**Selection of crystals that contain yttrium by minimum direct gap**

The search looked for a minimum direct gap of 1.398 eV, within 0.070 eV, among 10 crystals that contain yttrium. Each candidate was calculated in turn in SIESTA at the WC level. Structural relaxation had been done beforehand with PBEsol.

Below, the already known mean atomic mass is listed for every candidate.

```
candidate	mean atomic mass (u)
YAlS3 (Imma)	42.4
YInN2 (I4_1/amd)	57.9
La2YAlO6 (P4/mmm)	49.0
YScGaInN4 (P2/m)	46.8
YSc2InO6 (R32)	39.0
Y2CdSe4 (spinel)	86.6
YTlTe2 (I4/mcm)	137.1
YAl2InO6 (R32)	35.4
YAl2InN4 (R3m)	39.2
LaYSc2O6 (P3m1)	41.4
```

Earlier results for crystals that contain yttrium showed that those with a higher mean atomic mass mostly had a smaller minimum direct gap, and this guided the choice of candidates.

1. The first candidate was LaYSc2O6, whose minimum direct gap came out as 3.401 eV.
2. Since the value exceeded the target, the next candidate was Y2CdSe4, with a higher mean atomic mass of 86.6 u. Its result was 0.537 eV.
3. Since the value fell short of the target, the next candidate was YInN2, with a lower mean atomic mass of 57.9 u. Its result was 1.401 eV.

The crystal therefore met the requirement, and the search stopped here.